This section asks one question. What pressure gives Ba2LaTaO6 (R-3) a volume per atom of 15.164 Å³, within 0.100 Å³? Runs with PBE in Quantum ESPRESSO settle it. The available settings are 0, 4, 8 and 16 GPa. No others can be used.

A first run at 4 GPa gives 16.027 Å³. A value that is too high calls for a change of setting. Since pressure lowers the volume per atom, the change went toward 8 GPa. This gave 15.591 Å³. This moved toward the target, but not far enough. We go further, to 16 GPa. The result is 14.867 Å³. The search ends without a match. The settings 8 GPa and 16 GPa are neighbours, and the target of 15.164 Å³ lies between their results. Neither result is within the tolerance. The closest is 16 GPa, with 14.867 Å³. A straight line between the two results reaches the target at about 12.7 GPa.